We look for the biaxial strain in the (0001) plane that brings the density of Zn3In2S6 (P3m1) to 4.31 g/cm³, allowing a tolerance of 0.01 g/cm³. The calculations use PBE+D3(BJ) in the unnamed code. Since calculations could be done at 0, +1.2, +2.4 and +3.6 % only, the question must be answered among these values.

Starting at +3.6 %, we find 4.22 g/cm³.

With the value too low, the relevant fact is that stretching a crystal usually lowers its density. Accordingly the next run uses +2.4 %, giving 4.26 g/cm³.

The linear estimate from the last two runs is about +0.9 %. The nearest setting we can use is +1.2 %, giving 4.31 g/cm³.

This is within the tolerance, so the search ends here.

The complete sequence of runs is set out in the following table.

| strain (%) | density (g/cm³) |
|---|---|
| 3.6 | 4.22 |
| 2.4 | 4.26 |
| 1.2 | 4.31 |